Calculations with PET-OMat-S in UPET 0.3.1 are used to locate the strain along [0001] under uniaxial stress at which TaVC2 (P-6m2) has a volume per atom of 10.180 Å³, within 0.005 Å³. Calculations are available only at -1, 0, +1 and +2 %.

A first calculation at −1 % yields 10.085 Å³. So far the value is too low. It is known that stretching a crystal usually gives it more volume. The next run accordingly used +1 % and obtained 10.145 Å³.

A straight line through the previous two results crosses the target at about +2.2 %. Taking the nearest available setting, +2 %, yields 10.180 Å³. The value falls within the tolerance, which ends the search after three runs.